### Searching crystals of space group R3m for a chosen maximum zone-centre phonon frequency without LO shift

We want to find, among 14 crystals of space group R3m, a crystal whose maximum zone-centre phonon frequency without LO shift is 226 cm⁻¹, allowing 20 cm⁻¹. The maximum zone-centre phonon frequency without LO shift is calculated for one candidate after another with PET-OMat-S in UPET.

We already know the mean atomic mass of all candidates, as follows.

```
candidate    mean atomic mass (u)
Mg5Zn3Se7S                   56.4
Ga6InSb4As3                  88.9
CdPbTeSe                    131.5
B5Sb3As2                     56.9
Ga3InBBi5                   138.0
Hf6TaC4N3                    95.9
TaNbMo3                     112.3
Cd4HgS5                      81.1
ZnBe3Se3S                    45.2
In8SbAs2P5                   84.1
YSc2Ga2N5                    38.8
HfTiC                        79.5
Al2Ni2Cu3                    51.7
ZrSi3Ge3C                    50.7
```

For crystals of space group R3m, earlier results suggest that where the mean atomic mass is higher, the maximum zone-centre phonon frequency without LO shift is mostly lower. That points us toward the next candidate.

1. We start with YSc2Ga2N5, which gives 655 cm⁻¹.
2. Since the value is too high, we pick a candidate with a higher mean atomic mass. That is TaNbMo3, at 112.3 u, which yields 238 cm⁻¹.

So this is the crystal in question, and no further candidates need to be checked.